**Finding the share of La replaced by Y that gives LaSe (rock salt) a target lattice parameter a**

The study seeks the share of La replaced by Y at which LaSe (rock salt) has a lattice parameter a of 4.16 Å, within 0.02 Å. We run PBEsol in VASP 6.6.1 to find it. Runs are available at 0, 33.3, 66.7 and 100 % and at no other setting.

Our first run uses 100 % and returns 4.01 Å. The opening run at the edge of the range returns a value below the target. That leaves settings on one side only, and 33.3 % comes next, with a result of 4.19 Å. The runs at 33.3 % and 100 % enclose the target. We choose 66.7 % in between and obtain 4.11 Å. The search ends without a suitable setting. The target of 4.16 Å lies between the results for 33.3 % and 66.7 %, which are neighbours, but neither falls within the tolerance. The closest is 33.3 %, with 4.19 Å, and a straight line between the two results reaches the target at about 46 %.